The mean nearest-neighbour distance of WSi2 (P6_222) depends on the biaxial strain in the (11-20) plane. Using PBEsol in SIESTA 5.4.2, we search for the setting that brings it to 2.52 Å, within 0.01 Å. Each run must use one of the following settings: -2, -1, 0, +1 and +2 %.

At 0 %, the calculation yields 2.57 Å. Because the current value is too high and stretching a crystal usually moves its atoms apart, the setting is moved accordingly. The run at -1 % gives 2.54 Å. A linear estimate from the last two runs places the target near -1.7 %. We therefore run at -2 %, the closest setting available, and obtain 2.52 Å. This result lies within the tolerance of the target, and the search ends here.